Using PBEsol in VASP 6.6.1, we search for the strain along [001] under uniaxial stress at which the mean nearest-neighbour distance of MgCu2 (cubic Laves) equals 2.5737 Å within 0.0020 Å. The available runs cover 0, +1.5, +3 and +4.5 %, and no other settings.

Our first run is at 0 %. The result is 2.5957 Å.

With +3 %, the next run gives 2.5729 Å. This is the only direction left, because the first run used the last setting at one end of the range and its value was too high.

This lies within the tolerance of the target, so no further runs are needed.

By interpolation, the setting for exactly 2.5737 Å is about +2.89 %.